The question here: at what biaxial strain in the (001) plane does the density of AlGaIn2Sb4 (Cm) reach 5.07 g/cm³, within 0.01 g/cm³? We answer it with MACE-MPA-0 calculations in MACE. In this set of calculations, runs are possible at 0, +1.5, +3 and +4.5 % and nowhere in between.

A first run at 0 % comes out at 5.15 g/cm³.

The current value is too high. From physics, stretching a crystal usually lowers its density, so the search moves on to +3 %. The result is 5.00 g/cm³.

Going by a straight line through the two latest runs, the target sits at about +1.6 %. We run at +1.5 % and obtain 5.07 g/cm³.

That meets the target, so we stop after three runs.